For GaAl3N4 (P-4m2), the pressure is changed until the volume per atom is 10.492 Å³, within 0.040 Å³. All runs are done with PBEsol+D3 in GPAW. Only the values 0, 5, 10, 15 and 20 GPa can be sampled in the calculations.

A first run at 0 GPa yields 10.742 Å³.

The value is too high at this point. We moved to 10 GPa, since pressure lowers the volume per atom. The new value is 10.283 Å³.

A straight line through the last two runs reaches the target at about 5.4 GPa. The nearest available setting is 5 GPa, which gives 10.500 Å³.

This result lies close enough to the target of 10.492 Å³. The search stops after three runs.